The aim was to find the pressure at which the lattice parameter a of ZrSnSeS3 (P3m1) came to 3.6294 Å, within 0.0040 Å. The runs used PBE+D3(BJ) in VASP. Only a fixed set of settings was available for the simulations: 0, 1.5, 3, 4.5 and 6 GPa.

The search began at 0 GPa, which gave 3.6780 Å.

With the current value too high, the search drew on a basic fact: pressure usually shortens the lattice parameters. Following it, the next run was made at 3 GPa and gave 3.6301 Å. That was close enough to 3.6294 Å, and the search ended after two runs.